At which biaxial strain in the (0001) plane does the minimum direct gap of Mg2SiSnO6 (R3) reach 3.72 eV, within 0.04 eV? I answer this with PBE calculations in CP2K 2026.2. The settings I can compute are limited to -1.5, 0, +1.5 and +3 %.

My first run is at 0 %. It gives 3.51 eV. This is too low. A single run does not tell me the direction, so I add a run at +1.5 % and get 3.25 eV. The linear estimate from the last two runs is about -1.2 %. I run the closest setting, -1.5 %, and get 3.72 eV. The value is close enough to 3.72 eV, so I end the search after three runs.